# Band gap of CsPbF3 (cubic perovskite) as a function of biaxial strain in the (001) plane

Target: band gap of CsPbF3 (cubic perovskite) equal to 2.360 eV (tolerance 0.010 eV). Varied: biaxial strain in the (001) plane. Method: LDA (VWN), FLEUR MaX-R8.1. All structures had been relaxed beforehand using PBEsol. Calculations are available only at -1.5, -0.75, 0, +0.75 and +1.5 %.

Starting value: 2.549 eV at 0 %. Since the result exceeds the target and one run cannot show the trend, +1.5 % is tried next. Result: 2.618 eV. Since the last step went the wrong way, -1.5 % is tried on the other side. Result: 2.366 eV. This value meets the target within the tolerance, and the search is finished after three runs.